The task is to find, among 16 crystals that contain nitrogen, a crystal whose band gap is 2.600 eV, within 0.100 eV. Each candidate is calculated in turn with PBEsol as implemented in VASP 6.6.1. Each candidate's mean atomic mass is available beforehand and is shown below.

| candidate | mean atomic mass (u) |
|---|---|
| Y3GaN4 (Pm) | 49.06 |
| Sc2Ga2InN5 (C2/m) | 41.42 |
| Al3BN4 (P-43m) | 18.47 |
| ScNO4 (I-4) | 20.49 |
| Zr3HfC2N2 (Cmmm) | 63.02 |
| HfTaN2 (P4/mmm) | 96.86 |
| SbNO (P2_1/c) | 50.59 |
| YAlInN3 (I4mm) | 45.45 |
| Ta3CN2 (Pmm2) | 97.15 |
| Sr2HN (P-3m1) | 47.56 |
| Ti2CrN3 (C2/m) | 31.63 |
| Ba3Si6N2O12 (P-3) | 34.80 |
| YGa2N3 (Immm) | 45.06 |
| Y2Sc4AlGaN8 (Cmmm) | 35.40 |
| Sc2GaInN4 (P2/m) | 41.31 |
| Y3ScSi6N8O6 (Cm) | 28.68 |

In crystals that contain nitrogen, as earlier results show, those with a higher mean atomic mass mostly have a smaller band gap. The search is directed accordingly.

We start with YAlInN3, which gives 0.994 eV. Since the result is too low, the next candidate should have a lower mean atomic mass. We choose Al3BN4, with 18.47 u, and obtain 3.236 eV. A linear estimate from the last two results places the target near a mean atomic mass of 26.12 u. The closest remaining candidate is Y3ScSi6N8O6 (28.68 u), which yields 2.581 eV. With 2.581 eV, Y3ScSi6N8O6 meets the target, so three runs were needed in total.